We want a mean nearest-neighbour distance of 2.1350 Å for HfTi2Nb3N6 (C2/m), within 0.0004 Å. The setting to change is the strain along [001] under uniaxial stress. All runs are SevenNet-0 calculations in SevenNet 0.13.0. We can only run the calculation at -2, -1, 0, +1 and +2 %. No other settings are available.

The first run, at 0 %, gives 2.1373 Å.

We are above the target. To find the direction, we also run at +2 %. This gives 2.1338 Å.

A linear estimate puts the target at about +1.3 %. We choose the nearest setting, +1 %. The run gives 2.1353 Å.

It is within the tolerance. So three runs were enough to reach the target.